My aim was a crystal with a formation energy of -0.499 eV/atom, within 0.040 eV/atom, chosen from 11 crystals that contain vanadium. I calculated each candidate's formation energy in turn with PBEsol in the unnamed plane-wave code. Earlier calculations already give the volume per atom of each candidate, and I have collected them in the table below.

```
candidate,structure,volume per atom (Å³)
TiVSi4,Amm2,13.29
TaV2MoGe2,P4mm,14.60
VMo2N3,Cmc2_1,9.36
V6AlSn,Pm-3,14.07
Hf2VMo2N5,R3m,10.34
V2Sn,I4/mmm,15.38
VMoSi4,C2/m,12.90
VW2,I4/mmm,14.69
Ti3VO8,Immm,10.16
V2Mo,cubic Laves,13.87
MgVN2,P3m1,10.21
```

Earlier results offer a useful hint for crystals that contain vanadium. Those with a larger volume per atom mostly also have a higher formation energy, so I chose with that in mind. I began with TaV2MoGe2 and got -0.298 eV/atom. The value is too high, so the next candidate has a smaller volume per atom: V6AlSn, at 14.07 Å³, giving -0.116 eV/atom. Against the rule of thumb, the result for V6AlSn drifted away from the target. The volume per atom alone does not decide, and I went on. Since the value is too high, I chose VMoSi4, with a volume per atom of 12.90 Å³, which is smaller. The result is -0.565 eV/atom. Drawing a straight line through the last two results, I expect the target near a volume per atom of 13.07 Å³. The closest candidate left is TiVSi4, at 13.29 Å³, which gives -0.524 eV/atom. With this, the search is over: this crystal is the one I was after.